**Search among crystals of two elements for a specified volume per atom**

For a set of 15 crystals of two elements, a candidate with a volume per atom of 12.904 Å³, within 0.500 Å³, was sought. The calculations were performed with VASP 6.6.1 and r2SCAN+rVV10, one candidate at a time.

The following table gives the known mean atomic mass for each candidate.

```
candidate,mean atomic mass (u)
EuPd2 (cubic Laves),121.6
TiPd7 (Fm-3m),99.1
TiW2 (I4/mmm),138.5
TaW2 (I4/mmm),182.9
Bi4Te3 (R-3m),174.1
AlCu (P4/mmm),45.3
AlMo3 (Pm-3n),78.7
YN (WC type),51.5
BS (P-3m1),21.4
SnS2 (P6_3mc),60.9
IrRu3 (Pmm2),123.9
BS (wurtzite),21.4
BSb (P-6m2),66.3
PdCl2 (C2/m),59.1
CO (rock salt),14.0
```

The choice of the next candidate was based on earlier results for crystals of two elements, according to which a higher mean atomic mass is mostly accompanied by a larger volume per atom. The calculation for IrRu3, chosen as the first candidate, yielded 13.614 Å³. Since the value exceeded the target, EuPd2, with a lower mean atomic mass of 121.6 u, was calculated next, yielding 19.180 Å³. The value for EuPd2 runs against the assumed trend and lies further from the target, which shows that more than the mean atomic mass is involved. Further candidates were considered. As the value was too high, AlMo3 was taken next because of its lower mean atomic mass of 78.7 u. A value of 15.086 Å³ was obtained. According to a linear estimate, the target corresponded to a mean atomic mass of about 55.8 u. The next candidate was PdCl2 (59.1 u), which gave 22.807 Å³. The result for PdCl2 moved away from the target, contrary to the rule of thumb, which indicates that the mean atomic mass is not the only factor. The search was nevertheless continued. As the value was too high, CO was taken next because of its lower mean atomic mass of 14.0 u. A value of 7.691 Å³ was obtained. This result is too low, so a crystal with a higher mean atomic mass was chosen next: AlCu, whose mean atomic mass is 45.3 u. It gave 12.895 Å³. Agreement within the tolerance was thereby obtained, and the search among the crystals was ended after six runs.